This section looks for a longitudinal speed of sound of 3.73 km/s, within 0.05 km/s, among 11 crystals that contain tellurium. We compute the longitudinal speed of sound of each candidate separately, with PET-OMat-S in UPET.

Earlier calculations provide the mean nearest-neighbour distance for each candidate, as listed in the table.

| candidate | structure | mean nearest-neighbour distance (Å) |
|---|---|---|
| Zn4Te2SeS | P3m1 | 2.4934 |
| ZnHg2Te2S | P3m1 | 2.6796 |
| Zn2Hg6Te6SeS | R3m | 2.6486 |
| Zn2CdTe3 | Cm | 2.7081 |
| Zn2HgTe3 | P3m1 | 2.7081 |
| Cd2Hg2Te3Se | P3m1 | 2.8106 |
| Zn3TeN4 | Pmn2_1 | 2.0015 |
| Ge5SnTe4Se2 | Cm | 2.7593 |
| Cd2TeSe | R3m | 2.7343 |
| MoTeS | F-43m | 2.5314 |
| Cd4TeS3 | P-43m | 2.6246 |

In earlier results for crystals that contain tellurium, the mean nearest-neighbour distance and the longitudinal speed of sound mostly move in opposite directions. A larger mean nearest-neighbour distance thus points to a lower longitudinal speed of sound. This guides the choice.

1. First comes ZnHg2Te2S. Its result is 2.82 km/s.
2. This is too low. So a crystal with a smaller mean nearest-neighbour distance is next: Zn4Te2SeS, with a mean nearest-neighbour distance of 2.4934 Å. It gives 4.00 km/s.
3. A linear estimate from the last two results points to a mean nearest-neighbour distance near 2.5360 Å. The closest remaining candidate is MoTeS (2.5314 Å). Its result is 3.79 km/s.
4. The value exceeds the target. A larger mean nearest-neighbour distance is called for. Cd4TeS3 has 2.6246 Å and gives 3.72 km/s.

This is the crystal that was sought.